# Using biaxial strain in the (001) plane to steer LiGa2Ir (Heusler) toward a chosen strain normal to the plane

We look for the biaxial strain in the (001) plane that brings the strain normal to the plane of LiGa2Ir (Heusler) to −2.49 %, within 0.50 %, calculating each setting with r2SCAN in VASP 6.6.1. Only the settings -3, -1.5, +1.5 and +3 % are available, so the search is limited to these values.

The first run, at +3 %, gives −4.50 %. The value so far is too low. Since a crystal that is stretched in a plane usually gets thinner across it, we move to −1.5 %, which gives 2.69 %. A straight line through the last two runs reaches the target at about +1.7 %. The nearest available setting is +1.5 %, which gives −2.53 %. That result is close enough to the target of −2.49 %, and we stop after three runs.